The target is a density of 3.35 g/cm³ (within 0.02 g/cm³) for SiC (P3m1). Calculations with PBE in VASP 6.6.1 locate the required biaxial strain in the (10-10) plane. We considered exclusively the values -3, -1.5, 0, +1.5 and +3 %.

Initially, at 0 %, the value is 3.17 g/cm³.

The value so far is too low. Since stretching a crystal usually lowers its density, the next run uses −3 % and gives 3.34 g/cm³. This value is within the tolerance, and the search stops here after two runs.